We have 12 crystals that contain oxygen to choose from. We want one with a band gap of 5.7 eV, give or take 0.1 eV. Each candidate is calculated in turn with PBE+D3 in CP2K 2026.2. The structures used here come from an earlier relaxation with PBEsol. The mean atomic mass is already known for every candidate. Here it is:

| candidate | structure | mean atomic mass (u) |
|---|---|---|
| Cd3SiO5 | P4/nmm | 49.48 |
| Ca4As2O | I4/mmm | 46.59 |
| Ba2SnPbO6 | P4/mmm | 69.66 |
| Al2SiO5 | C2/c | 20.26 |
| Mg2ZnO3 | C2/m | 27.00 |
| SiSn3O8 | P2 | 42.68 |
| CaO | rock salt | 28.04 |
| Mg2ZnO3 | P-3m1 | 27.00 |
| Al2InCu3O6 | C2/m | 37.95 |
| ZnIn2SnO6 | P-6m2 | 50.97 |
| Mg5Zn2O7 | C2/m | 26.02 |
| Ga2O3 | R-3c | 37.49 |

To choose, we use what earlier results show for crystals that contain oxygen. Those with a higher mean atomic mass mostly have a smaller band gap. First up is Ga2O3, with a band gap of 2.7 eV. That is too low. So next we pick a crystal with a lower mean atomic mass: Mg5Zn2O7, at 26.02 u. It gives 2.7 eV. This is too low, so we go to a crystal with a lower mean atomic mass. That is Al2SiO5, with 20.26 u. Its result is 5.8 eV. This is the crystal we were looking for.